Question: at which pressure does the density of MoSi2 (I4/mmm) reach 6.18 g/cm³, within 0.01 g/cm³? We answer this with PBE calculations in CP2K. Only the settings 0, 2.5, 5 and 7.5 GPa are available for runs.

We start at 5 GPa. The result is 6.33 g/cm³. The search stands at a value that is too high. It is known that pressure raises the density. Following that, the next setting is 0 GPa. It gives 6.18 g/cm³. That is close enough to 6.18 g/cm³. We stop after two runs.